Target: a volume per atom of 18.1 Å³ for Be3HgSe2S2 (Pmm2), within 0.1 Å³. To get there, the biaxial strain in the (010) plane is changed and each run is calculated in UPET with PET-OMAD-S. The available settings are -2, -1, 0, +1 and +2 %, and no others can be run.

At 0 % the result is 17.9 Å³.

Current value too low. As stretching a crystal usually gives it more volume, +2 % is the setting to try now. It gives 18.4 Å³.

A straight line through the last two runs reaches the target at about +0.8 %. The nearest available setting is +1 %, which gives 18.1 Å³.

This meets the target of 18.1 Å³. Search ends.